We searched among 10 crystals of space group Pmmm that contain chlorine for one with a band gap of 2.19 eV, within 0.09 eV, calculating the band gap with PBEsol in GPAW 26.7.0 for one candidate at a time. For each candidate, the volume per atom obtained in earlier calculations is given in the table below.

| candidate | volume per atom (Å³) |
|---|---|
| CsBaI2Cl | 48.80 |
| KPbIBrCl | 40.99 |
| Cs2GeSnBr3Cl3 | 32.99 |
| RbPbIBrCl | 41.23 |
| CsPbI2Cl | 42.16 |
| Cs2Pb2Br3Cl3 | 37.91 |
| CsSnI2Cl | 40.63 |
| CsGeI2Cl | 36.16 |
| Ti2NClF2 | 13.20 |
| Ca6As2Br3Cl3 | 27.59 |

Earlier results for crystals of space group Pmmm that contain chlorine show that those with a larger volume per atom mostly also have a larger band gap, and this trend guided the choice among the candidates.

The initial calculation, for Ca6As2Br3Cl3, gives 1.55 eV.

This is below the target, so we turned to a crystal with a larger volume per atom, namely Cs2GeSnBr3Cl3 (32.99 Å³), which gives 0.00 eV.

Against the rule of thumb, Cs2GeSnBr3Cl3 yields a value further from the target, so the volume per atom alone cannot account for the trend. We continued with the candidates still left. As the value lies below the target, the search continued with CsPbI2Cl, which has a larger volume per atom of 42.16 Å³ and gives 2.19 eV.

Its value matches the target of 2.19 eV within the tolerance, so this is the crystal that was sought.